## Determination of the biaxial strain in the (0001) plane at which AlBSbAs (R3m) attains a prescribed density

The biaxial strain in the (0001) plane at which the density of AlBSbAs (R3m) attains 4.489 g/cm³, to within 0.008 g/cm³, is to be determined. For this purpose, calculations are carried out with r2SCAN using GPAW 26.7.0. The settings open to calculation are restricted to -0.75, 0, +0.75 and +1.5 %.

The starting point is 0 %, for which 4.598 g/cm³ is found. Because the current result is too high and stretching a crystal usually lowers its density, the search proceeds to +0.75 %. The value found there is 4.541 g/cm³. If the last two runs are joined by a straight line, the target is reached at about +1.43 %. The nearest setting that can be used is +1.5 %, where the value is 4.488 g/cm³. The deviation from the target of 4.489 g/cm³ is within the tolerance, so the search stops here, after three runs in all.